The goal is a density of 12.966 g/cm³ for Pt2SiGe (Pmc2_1), with a tolerance of 0.020 g/cm³. We vary the biaxial strain in the (001) plane and calculate each case with PBEsol in GPAW. Only a fixed set of settings can be run: -2, -1, 0, +1 and +2 %.

Our first run is at 0 %. It yields 13.077 g/cm³. Here the result is too high. Since stretching a crystal usually lowers its density, we can tell where to look rather than guess. The next run uses +1 %, and it yields 12.963 g/cm³. This meets the target of 12.966 g/cm³ within the tolerance. The search took two runs. The runs can also be interpolated. This gives about +0.97 % as the setting for exactly 12.966 g/cm³.